**A search over biaxial strain in the (0001) plane for a chosen minimum direct gap of Al2O3 (R-3c)**

For Al2O3 (R-3c), the question was at which biaxial strain in the (0001) plane its minimum direct gap would equal 6.2 eV, to within 0.1 eV. Runs with PBE in Quantum ESPRESSO were made to answer it. Runs were possible at -3.6, -2.4, -1.2 and 0 % and at no intermediate or further settings.

The first run, at -1.2 %, gave 6.0 eV.

The value lay below the target, but one run did not indicate the direction of change. A second run at 0 % gave 5.8 eV.

A linear estimate from the last two runs put the target at about -2.4 %, so the next run was made at the nearest available setting, -2.4 %. It gave 6.2 eV.

The result lay within the tolerance of the target, so the search for 6.2 eV was complete after three runs.